**A search over biaxial strain in the (0001) plane for a given density in InSe (P6_3/mmc)**

The aim here is a density of 5.845 g/cm³ for InSe (P6_3/mmc), accurate to 0.020 g/cm³, and the setting to vary is the biaxial strain in the (0001) plane. All runs use LDA in the unnamed code. It is worth stating the constraint explicitly: the only settings available for runs are -4.5, -3, -1.5 and 0 %.

We begin at 0 % and obtain 5.739 g/cm³. The value so far is too low. Since stretching a crystal usually lowers its density, the next setting should lie on the side this indicates, and so we take -3 %, which gives 5.978 g/cm³. The straight line through the two most recent results crosses the target close to -1.3 %. So we run at -1.5 %, the nearest setting, and get 5.854 g/cm³. That meets the tolerance, and we can stop after three runs.